The task is to find, among 12 films that contain nickel, one with a density of states near the Fermi level of 0.372 states/eV per atom within 0.020 states/eV per atom. Each candidate is calculated in turn with r2SCAN in the unnamed code. Known mean nearest-neighbour distances of the candidates, from earlier calculations, are listed below.

```
candidate             crystal structure                    film  mean nearest-neighbour distance (Å)
NiPdSn4(101)                     P4/mmm                   7.3 Å                               2.6867
MnGaNi2(100)                          –  8 Å, Mn at the surface                               2.4652
Co3Ni5Ir2Si20(11-20)                  –  9 Å, Ir at the surface                               2.3043
Sc5NiAg4(110)                    P4/mmm                   4.6 Å                               2.6841
NiPtGe(100)                        Pmmn                   9.8 Å                               2.3536
ZnNiSe2(11-20)                     R-3m                   7.2 Å                               2.4035
NiPdSiGe(010)                    Pmn2_1                  17.2 Å                               2.3620
Ni2SiGe(010)                     Pmc2_1                  17.2 Å                               2.2818
Fe6Co5Ni(010)                      Cmmm                   5.9 Å                               2.4154
ThInNi(10-10)                     P-62m                   6.3 Å                               2.7549
NiGe(110)                          Pnma                   8.7 Å                               2.2856
NiRuSi4(101)                     P4/mmm                   9.5 Å                               2.3267
```

Guide for the choice: in earlier results for films that contain nickel, the density of states near the Fermi level is mostly higher where the mean nearest-neighbour distance is larger.

The first candidate is NiRuSi4(101), with a density of states near the Fermi level of 0.481 states/eV per atom. The result lies above the target, so NiGe(110), whose mean nearest-neighbour distance is smaller at 2.2856 Å, is tried. It gives 0.382 states/eV per atom. That matches the target of 0.372 states/eV per atom, and the search stops after two runs.